The share of Ga replaced by Ag at which TaGa3 (I4/mmm) reaches a target volume per atom

This section looks at the volume per atom of TaGa3 (I4/mmm). We look for the share of Ga replaced by Ag where it equals 16.87 Å³, within 0.01 Å³. All runs use MACE-MPA-0 in MACE. Only the following settings are possible for the runs: 0, 33.3, 50, 83.3 and 100 %.

The first run is at 50 %. It gives 16.90 Å³. This is too high. One run does not show which way to go. So we make a second run at 83.3 %. It gives 17.21 Å³.

The last step went the wrong way. So the next run is at 33.3 %, on the other side. It gives 16.87 Å³. So the target of 16.87 Å³ is met within the tolerance. It took three runs.